The search covers 11 crystals that contain aluminium, with a band gap of 3.401 eV, within 0.100 eV, as the aim. One candidate at a time is calculated with PBEsol+D3(BJ) in VASP. Earlier calculations give the mean nearest-neighbour distance of each candidate, as listed in the table below.

```
candidate           structure  mean nearest-neighbour distance (Å)
Al2O3                    R-3c                                 1.85
Al2In4Sb5P               P3m1                                 2.64
GaAlSb2                Pmn2_1                                 2.62
Al2In2SbAs3                Pm                                 2.50
LaAlO3       cubic perovskite                                 2.03
AlAgSe2                   R3m                                 2.40
AlInSbAs                  R3m                                 2.60
Al2In4As5P               P3m1                                 2.50
GaAlN2                 Pmn2_1                                 1.89
Al4As3P                  Amm2                                 2.40
SrAlSiH                  P3m1                                 2.10
```

For crystals that contain aluminium, earlier results show that a larger mean nearest-neighbour distance mostly goes with a smaller band gap, and this guides the choice.

The calculation for Al2In4As5P, taken first, yields 0.460 eV. Since the result is too low, LaAlO3 is taken next, with its smaller mean nearest-neighbour distance of 2.03 Å. It gives 3.462 eV. The crystal sought is thus found, its value meeting the target of 3.401 eV within the tolerance.